Goal: a volume per atom of 11.85 Å³ for Y2Sc2Ga2InN7 (Imm2), within 0.02 Å³, by adjusting the biaxial strain in the (010) plane. All runs use r2SCAN in the unnamed code. The workflow only runs at a fixed set of settings, so I can choose among -1, 0, +1 and +2 % and no other values.

Starting at 0 %, I get 12.00 Å³.

So far the result has been too high. Stretching a crystal usually gives it more volume, which is why I chose -1 % for the next run. The result was 11.86 Å³.

That is within the tolerance, so the search stops here.